The aim here is to find the biaxial strain in the (0001) plane at which NbWTeSe3 (P3m1) attains a density of 8.407 g/cm³, to within 0.040 g/cm³. The answer comes from calculations with PBE+D3(BJ), run in the unnamed plane-wave code. Calculations are available only at the following settings: -3, -1.5, 0, +1.5 and +3 %.

At -3 %, the starting point, the calculation returns 8.579 g/cm³. It is well established that stretching a crystal usually lowers its density. As the current result was too high, the setting 0 % was the sensible next choice, and it returned 8.219 g/cm³. A linear estimate from the two most recent results points to roughly -1.6 %. The closest setting that can be used is -1.5 %, and it yields 8.414 g/cm³. The value is acceptably close to 8.407 g/cm³, and no further runs are required.